This exercise looks for a minimum optical phonon frequency of 34.29 cm⁻¹, within 3.00 cm⁻¹, among 9 crystals of four elements. Candidates are run one after the other with PET-OMAD-S+D3(BJ) in UPET 0.3.1. The following table gives the volume per atom of the candidates, taken from earlier calculations.

\begin{tabular}{lr}
\hline
candidate & volume per atom (Å³) \\
\hline
AlIn4Sb3As2 (R3m) & 29.790 \\
Ga3SbAsP (Imm2) & 22.829 \\
GaBiSO6 (P312) & 11.071 \\
Y2Al2Ga3N7 (R3m) & 10.233 \\
Cs2SnPbI6 (Pmc2\_1) & 39.698 \\
Y2ScAlN4 (P2/m) & 11.760 \\
AlGa2As2P (P3m1) & 21.268 \\
Sc2AlIn2N5 (R3m) & 10.886 \\
Li2BiPO6 (R3) & 9.865 \\
\hline
\end{tabular}

Among crystals of four elements, a larger volume per atom has mostly gone with a lower minimum optical phonon frequency in earlier results. The search uses this to choose candidates. First we calculate Sc2AlIn2N5: the minimum optical phonon frequency is 87.89 cm⁻¹. The result exceeds the target. We pick a crystal with a larger volume per atom, AlIn4Sb3As2 at 29.790 Å³, and obtain 26.03 cm⁻¹. We need a higher value and therefore a smaller volume per atom. The next candidate, Ga3SbAsP (22.829 Å³), yields 56.67 cm⁻¹. This search ends after three runs with no match for the target of 34.29 cm⁻¹. By the search rule, the volume per atom of the wanted crystal should lie between 22.829 Å³ and 29.790 Å³. No candidate left on the list has a volume per atom there. The best result so far was that of AlIn4Sb3As2, at 26.03 cm⁻¹.